The aim is to find, by calculation with PBEsol in the unnamed plane-wave code, the strain along [0001] under uniaxial stress for which the volume per atom of NbB2 (P6/mmm) equals 9.01 Å³ within 0.01 Å³. Calculations are available at -2, -1, 0, +1 and +2 % and at no other settings.

The search opens with a run at 0 %, which gives 9.10 Å³. With the current result too high, the next step follows from the fact that stretching a crystal usually gives it more volume. That step is -2 %, and its value is 9.02 Å³. The target of 9.01 Å³ is thereby met within the tolerance, after two runs in all.